You want to know what pressure brings the lattice parameter c of AlGa2In3AsN5 (P3m1) to 34.476 Å, give or take 0.030 Å. I find out with PET-OMAD-S+D3(BJ) in UPET 0.3.1. The available runs cover 0, 2, 4 and 8 GPa, with nothing in between.

The first run, at 4 GPa, gives 34.406 Å. The value so far is too low. Since pressure usually shortens the lattice parameters, I move to 2 GPa, which gives 34.536 Å. Although 34.476 Å falls between the results for the neighbouring settings 2 GPa and 4 GPa, neither of them comes within the tolerance, so the search ends without a match. Of the two, 2 GPa comes closest with 34.536 Å, and interpolating linearly between them puts the target near 2.9 GPa.